The aim is to identify which of 14 crystals that contain copper has a formation energy of -0.3290 eV/atom within 0.0700 eV/atom. Candidates are calculated one after another with r2SCAN in VASP 6.6.1.

Values of mean nearest-neighbour distance from earlier calculations are given for each candidate in the following table.

```
candidate   structure  mean nearest-neighbour distance (Å)
GaInCuO4          R3m                               1.9650
LiGaNi3Cu3       Amm2                               2.4785
Cu2HgGeS4        Ama2                               2.2999
GaCu2Ag        P4/mmm                               2.5734
In2CuAu4Sn       Pmm2                               2.7636
CuIrW2           Pmm2                               2.6960
SrLaCuO4         Cmcm                               2.1128
NiCu2Sn       Heusler                               2.6003
ZrZnCu2Se4       Aem2                               2.4153
Cu2AuSn        P4/mmm                               2.7795
Al2Cu          P4/mmm                               2.4906
CuAgSn         I4/mmm                               2.7123
Cu3PTe4         I-42m                               2.5413
CoCu3        P6_3/mmc                               2.5218
```

Candidates are selected using a trend found in earlier results for crystals that contain copper: those with a larger mean nearest-neighbour distance mostly have a higher formation energy.

For SrLaCuO4, the first candidate, the calculated formation energy is -2.5182 eV/atom. The last result falls short of the target. A candidate with a larger mean nearest-neighbour distance is therefore calculated: Cu2AuSn (2.7795 Å), which yields 0.0368 eV/atom. From the last two results, a linear estimate points to a mean nearest-neighbour distance of roughly 2.6840 Å. Among those left, CuIrW2 is closest with 2.6960 Å. It returns 0.0298 eV/atom. This result is above the target, so a crystal with a smaller mean nearest-neighbour distance is taken next: GaCu2Ag, whose mean nearest-neighbour distance is 2.5734 Å. It gives 0.0020 eV/atom. A smaller mean nearest-neighbour distance is sought in the next candidate because the last result lies above the target. This leads to LiGaNi3Cu3, with 2.4785 Å, which gives -0.0983 eV/atom. A linear estimate from the last two results places the target near a mean nearest-neighbour distance of 2.2602 Å. The closest remaining candidate is Cu2HgGeS4, at 2.2999 Å, which yields -0.2824 eV/atom. For Cu2HgGeS4, the calculated value of -0.2824 eV/atom is sufficiently close to the target, so no further candidates are needed.